**Tuning the minimum direct gap of CaH2O2 (P-3m1) by biaxial strain in the (0001) plane**

At which biaxial strain in the (0001) plane does the minimum direct gap of CaH2O2 (P-3m1) reach 4.44 eV, within 0.01 eV? Calculations with PBE+D3(BJ) in VASP answer this. The available settings are limited to -1.5, -0.75, 0, +0.75 and +1.5 %.

A first run at 0 % yields 4.31 eV.

This is too low, and one run does not show which way to go. A second run at −1.5 % gives 4.43 eV. This is within the tolerance. The search is complete after two runs.